The question addressed here is at which pressure the lattice parameter b of SiGeO4 (Fmmm) comes to 12.57 Å within 0.05 Å. Calculations with rigid-ion Morse in LAMMPS provide the answer. Runs can be carried out at 0, 4, 8, 12 and 16 GPa, and at no other setting.

The opening run is made at 0 GPa and gives 12.82 Å. Physical reasoning fixes the next step. The present value is too high, and pressure usually shortens the lattice parameters, so the search continues with 8 GPa, giving 12.39 Å. A straight line through the last two runs reaches the target at about 4.7 GPa. The nearest available setting is 4 GPa, which gives 12.60 Å. The target of 12.57 Å is thereby met within the tolerance, and the search ends after three runs.